Our aim was to locate the biaxial strain in the (0001) plane at which ZnCd2HgS4 (P3m1) has a mean nearest-neighbour distance of 2.4597 Å, allowing a deviation of 0.0010 Å, and we did this through a series of r2SCAN calculations in GPAW 26.7.0. The calculations could only be carried out at -1.6, -0.8, 0, +0.8 and +1.6 %, so the answer has to be read from these settings.

At +1.6 %, the first calculation returned 2.4787 Å. Since stretching a crystal usually moves its atoms apart, and the value found so far was too high, the search shifted to 0 %, where the result was 2.4662 Å.

Following a straight line through the previous two results, we expected to meet the target at about -0.83 %. The closest available setting, -0.8 %, gave 2.4598 Å. The result matches the target of 2.4597 Å within the tolerance, and with three runs made the search was finished.